Screening crystals of space group R-3m for a target mean nearest-neighbour distance

Which of 15 crystals of space group R-3m has a mean nearest-neighbour distance of 2.01 Å (tolerance 0.04 Å)? Candidates are evaluated sequentially with SevenNet-0+D3(BJ) in SevenNet. The mean atomic mass of each candidate is known beforehand and listed below.

| candidate | mean atomic mass (u) |
|---|---|
| ScAl6InN8 | 27 |
| NaRhO2 | 39 |
| HfIN | 106 |
| LiAlO2 | 16 |
| MnBi2Te4 | 140 |
| KNaF2 | 25 |
| SrCa2Zr2Nb2O12 | 38 |
| Y2AlIn2N5 | 50 |
| ZrTiO4 | 34 |
| BiSbTeSe2 | 123 |
| MgSiN2 | 20 |
| NaBiO2 | 66 |
| KNa4AgSb2 | 60 |
| Y2ScGaN4 | 44 |
| KNa4CuSb2 | 55 |

Among crystals of space group R-3m, previous calculations indicate that those with a higher mean atomic mass mostly have a larger mean nearest-neighbour distance, which is used to select the next candidate.

The first candidate, NaBiO2, gives a mean nearest-neighbour distance of 2.44 Å. This is above the target, so the next candidate has a lower mean atomic mass: MgSiN2, with a mean atomic mass of 20 u. It gives 1.98 Å. This crystal meets the criterion. The search ends after two runs.